The mean nearest-neighbour distance across crystals that contain lead and how to locate a target value

The task is to find, among 10 crystals that contain lead, one whose mean nearest-neighbour distance is 2.9845 Å to within 0.0400 Å. Each candidate is calculated in turn with AM05 in SIESTA. The table below lists the mean atomic mass of each candidate, which is already known.

\begin{tabular}{lr}
\hline
candidate & mean atomic mass (u) \\
\hline
MgHfTiPbO6 (F-43m) & 55.4 \\
PbS (zinc blende) & 119.6 \\
NbPb2BiO6 (Amm2) & 81.2 \\
Pb5Te4S (I4/mmm) & 157.8 \\
Pb2TeSe (R3m) & 155.2 \\
Sr2Hf2Pb2Bi (Cc) & 165.1 \\
Si7Pb9 (Cm) & 128.8 \\
Cs3TlPb4Br12 (Pm) & 119.5 \\
ZnPbTe2 (I4/mcm) & 131.9 \\
HgPb3S4 (P-43m) & 118.8 \\
\hline
\end{tabular}

Earlier results for crystals that contain lead show that those with a higher mean atomic mass mostly have a larger mean nearest-neighbour distance. We use this to guide the choice.

The first candidate is MgHfTiPbO6, and its mean nearest-neighbour distance comes out as 2.1245 Å.

To bring the result up, we pick a crystal with a higher mean atomic mass, namely ZnPbTe2 at 131.9 u. The calculation gives 2.8847 Å.

The result is below the target, so the next candidate should have a higher mean atomic mass. We take Pb2TeSe, whose mean atomic mass is 155.2 u, and get 2.9726 Å.

So this crystal fits the target within the tolerance, and we stop here.